Locating the biaxial strain in the (0001) plane that sets the volume per atom of Cu2TeSe (P-6m2)

We searched for the biaxial strain in the (0001) plane at which the volume per atom of Cu2TeSe (P-6m2) equals 18.863 Å³ to within 0.010 Å³. All runs used PBE as implemented in the unnamed plane-wave code. No setting other than -3, -2, -1 and 0 % is accessible to the calculations.

A first calculation at -1 % yielded 18.947 Å³. So far the result is too high. It is known that stretching a crystal usually gives it more volume. The search therefore moves to -2 %. There the value is 18.858 Å³. This lies within the tolerance of the target value. No further runs are needed.